The question here is which share of Li replaced by Na brings the formation energy of Li8HfO6 (R-3) to -2.1553 eV/atom within 0.0300 eV/atom. It is answered with SevenNet-0 calculations in SevenNet 0.13.0. At settings other than 0, 12.5, 62.5, 75 and 100 %, no runs could be done.

The first run, at 0 %, gives -2.2533 eV/atom.

With the first run at the limit of the range and its value too low, only the settings on the far side were left to try. 12.5 % came next and gave -2.1603 eV/atom. This meets the target within the tolerance, which ended the search.